### Matching a required uniaxial stress of GaInP2 (Pmn2_1) through the strain along [100] under uniaxial stress

For GaInP2 (Pmn2_1), the strain along [100] under uniaxial stress was varied to bring the uniaxial stress to 0.91 GPa, within 0.20 GPa. Each run was a PBEsol calculation in VASP. Calculations could be done only for the settings -2, -1, +1 and +2 %, and no values between or beyond these were available.

The first setting tried was −1 %, and the result was −1.09 GPa. At this point the value was too low. From physics, more stretching needs more tensile stress. Following this, +2 % was run next and gave 2.04 GPa. A straight line through the last two runs reached the target at about +0.9 %. The nearest available setting was +1 %, which gave 1.04 GPa. The result was within the tolerance, and the search ended here after three runs.